The aim is to find, among 15 films with (110) faces, a crystal whose ionisation energy is 5.2 eV within 0.1 eV. We use HSE06@PBE in GPAW 26.7.0 and calculate one candidate at a time. The structures used here come from an earlier relaxation with r2SCAN.

The band gap of each candidate is known from previous calculations and is given in the table.

\begin{tabular}{lrrr}
\hline
candidate & crystal structure & film & band gap (eV) \\
\hline
SiGe(110) & zinc blende & 15.7 Å, H-capped & 1.4 \\
LiF(110) & rock salt & 12.9 Å & 8.0 \\
Sr2SeS(110) & P4/mmm & 12.4 Å & 3.4 \\
AlSb(110) & zinc blende & 13.2 Å & 1.3 \\
ZnSiP2(110) & I-42d & 9.5 Å & 1.7 \\
Pb2SeS(110) & P4/mmm & 9.0 Å & 1.3 \\
Ba2MgSO6(110) & Fm-3m & 11.0 Å & 3.0 \\
Li4HN(110) & I4\_1/a & 8.5 Å & 2.9 \\
CdSnP2(110) & I-42d & 4.2 Å & 2.0 \\
Ba2YNbO6(110) & Fm-3m & 8.9 Å & 3.8 \\
AlN(110) & zinc blende & 15.5 Å & 4.1 \\
AgInTe2(110) & I-42d & 9.1 Å & 1.8 \\
CdSe(110) & zinc blende & 8.8 Å & 2.1 \\
HfO2(110) & I4\_1/amd & 8.4 Å & 5.5 \\
BaWO4(110) & I4\_1/amd & 5.7 Å & 6.2 \\
\hline
\end{tabular}

The choice is guided by a trend seen in earlier results for films with (110) faces: a larger band gap mostly means a higher ionisation energy. For Li4HN(110), the first candidate, the ionisation energy is 4.3 eV. This is too low, so we go to a crystal with a larger band gap: AlN(110), whose band gap is 4.1 eV. It gives 6.6 eV. Linear estimation from the last two results points to a band gap of about 3.4 eV. Next is Sr2SeS(110), closest at 3.4 eV, giving 5.2 eV. This crystal is the one we were looking for.